Target: lattice parameter c of 10.1024 Å for Ta2Co3Mo3 (Amm2), within 0.0090 Å. Setting to vary: pressure. Calculations with PET-OMat-S in UPET 0.3.1. The available settings are 0, 2.5, 5, 7.5 and 10 GPa. Nothing in between can be run.

Started at 10 GPa. Result: 9.9587 Å. So far the value is too low. We know that pressure usually shortens the lattice parameters. That points to 7.5 GPa, which gives 10.0021 Å. A line through the last two points hits the target near 1.7 GPa. Closest option is 2.5 GPa. Got 10.0972 Å. The result is within the tolerance. The search is finished after three runs.